## Screening crystals of four elements for a target effective electron mass

This search goes through 12 crystals of four elements, one at a time, until one shows an effective electron mass of 0.189 mₑ within 0.030 mₑ. Method: revPBE in SIESTA. Before these runs, all structures were relaxed using PBEsol.

Band gap of each candidate, from earlier calculations:

```
candidate          band gap (eV)
Pb4TeSe2S (P4mm)            0.44
YSc4In3N8 (Pm)              1.21
YSc2AlN4 (Cm)               0.39
Y2Sc2GaN5 (Cm)              0.71
CdPbS2O6 (Pm)               2.69
BaAl2SnO6 (I-42m)           0.89
Zn3AlInO6 (R3m)             0.57
Y2SiGeO7 (Cm)               4.74
LaYAl2O6 (P4/mmm)           3.22
Ga4InBN6 (Cm)               1.57
KAl2TlF8 (Cmmm)             5.30
LaYAl2O6 (R32)              4.65
```

Among crystals of four elements, a larger band gap has mostly gone with a larger effective electron mass in earlier results, so that guides which candidate to try.

1. BaAl2SnO6 is calculated first and gives 0.261 mₑ.
2. That is too high, so the next candidate should have a smaller band gap: Zn3AlInO6, with 0.57 eV, which gives 0.193 mₑ.

Close enough to 0.189 mₑ, so this crystal is the one looked for.